**Matching a prescribed density within crystals that contain phosphorus**

Calculations with PET-OMAD-S in UPET, carried out for one candidate at a time, are used to find which of 11 crystals that contain phosphorus has a density of 3.68 g/cm³ within 0.10 g/cm³.

The table below lists the candidates together with their known mean atomic mass.

```
candidate          mean atomic mass (u)
Al3InP4 (P-43m)                      40
NbP (wurtzite)                       62
Al2Ga3P5 (I-4m2)                     42
NiP2 (Pa-3)                          40
BaBPF10 (P-62m)                      28
Mg6SbAsP2 (C2/m)                     40
YInPt2P (P4/nmm)                    125
Al3InP4 (Pm)                         40
SrCaCd4P4 (C2/m)                     70
Na3PSe4 (I-43m)                      52
Li4Zn4PN3 (P-43m)                    30
```

In earlier work on crystals that contain phosphorus, crystals with a higher mean atomic mass were mostly found to have a higher density. The search uses this tendency to select candidates.

For the first candidate, SrCaCd4P4, the calculation gives 5.20 g/cm³. Since the result is too high, Na3PSe4 is chosen next for its lower mean atomic mass (52 u). Its calculation yields 3.65 g/cm³. This crystal thus meets the target of 3.68 g/cm³ within the tolerance and ends the search after two runs.